I looked for the biaxial strain in the (010) plane at which the mean nearest-neighbour distance of AgMo (Cmmm) reaches 2.6193 Å, within 0.0020 Å, by calculating it with PBEsol in VASP. Only -2.4, -1.2, 0, +1.2 and +2.4 % can be used as settings.

Starting at 0 %, I obtain 2.6362 Å. The first result exceeds the target. To find out which way to go, I made a second run at +2.4 % and obtained 2.6195 Å. The value is within the tolerance, so the search was complete after two runs.